The question is which of 12 films that contain lutetium has a surface energy of 0.87 J/m², within 0.07 J/m². We calculate the surface energy one candidate at a time, with MACE-MPA-0 in MACE 0.3.16.

From earlier calculations we already know the mean nearest-neighbour distance of every candidate. They are collected here.

```
candidate        crystal structure    film  mean nearest-neighbour distance (Å)
LuInO3(100)                   C2/m  17.5 Å                                 2.15
LuRuB4(010)                   Pbam  17.1 Å                                 1.95
KLuF4(11-20)                  R-3m   7.7 Å                                 2.22
LuGaO3(001)                   C2/m  17.9 Å                                 1.92
LuScO3(001)                   C2/m  11.7 Å                                 2.11
Lu2O3(0001)                  P-3m1  17.3 Å                                 2.22
LaLuO3(11-20)                 P3m1   5.6 Å                                 2.18
LuS(110)                 rock salt   7.5 Å                                 2.69
LuZrHf2(11-20)               P-6m2   4.8 Å                                 3.02
La2LuYO6(11-20)               P3m1   5.7 Å                                 2.20
LuB2(11-20)                 P6/mmm   9.6 Å                                 2.04
LuNbO4(001)                   P2_1   5.3 Å                                 2.01
```

Earlier results for films that contain lutetium show that those with a larger mean nearest-neighbour distance mostly have a lower surface energy, and this guides the choice.

We start with LuNbO4(001), which gives 2.06 J/m². That is too high, so we turn to a crystal with a larger mean nearest-neighbour distance: LuS(110), whose mean nearest-neighbour distance is 2.69 Å. It gives 0.87 J/m². That matches the target of 0.87 J/m², so this crystal is the one sought.